Which of 11 crystals that contain yttrium has a longitudinal speed of sound of 5.070 km/s, within 0.200 km/s? To answer this, the longitudinal speed of sound is calculated for one candidate at a time with PET-OMat-S in UPET 0.3.1. Values of the mean nearest-neighbour distance, taken from earlier calculations, are shown for every candidate in the table.

| candidate | mean nearest-neighbour distance (Å) |
|---|---|
| Y2Sc2InN5 (Cm) | 2.29 |
| Na3SrYSe4 (P-43m) | 2.85 |
| YScN2 (I4_1/amd) | 2.30 |
| YGaIn3N5 (R3m) | 2.13 |
| YHfFe4 (F-43m) | 2.64 |
| YSc2GaN4 (P1) | 2.14 |
| YRe2GeC (Cmcm) | 2.22 |
| Y3VO6 (P-62m) | 2.07 |
| Y3Au3Se5S (R3) | 2.67 |
| LaY (R-3m) | 3.62 |
| YPtBi (half-Heusler) | 2.92 |

Earlier results for crystals that contain yttrium show that those with a larger mean nearest-neighbour distance mostly have a lower longitudinal speed of sound, and this guides the choice.

As a starting point, Y3Au3Se5S is calculated, giving a longitudinal speed of sound of 2.714 km/s. Because the last result is too low, Y3VO6 is chosen next for its smaller mean nearest-neighbour distance, 2.07 Å. It yields 6.018 km/s. A linear estimate puts the target at a mean nearest-neighbour distance of about 2.24 Å. Of the remaining crystals, YRe2GeC is nearest, at 2.22 Å, and it yields 4.969 km/s. With this value inside the tolerance, the search is complete after three runs.